**Search over pressure for a target density of CaHf2PbO6 (Amm2)**

For CaHf2PbO6 (Amm2), the pressure is varied until the density is within 0.03 g/cm³ of 8.99 g/cm³. All runs use PBEsol in VASP. The data set contains runs at 0, 2.5, 5 and 10 GPa and at no other settings.

The search starts at 10 GPa, which gives 9.24 g/cm³.
The current value is too high. Since pressure raises the density, the next setting is 5 GPa, which gives 8.99 g/cm³.
This is within the tolerance, and the search ends.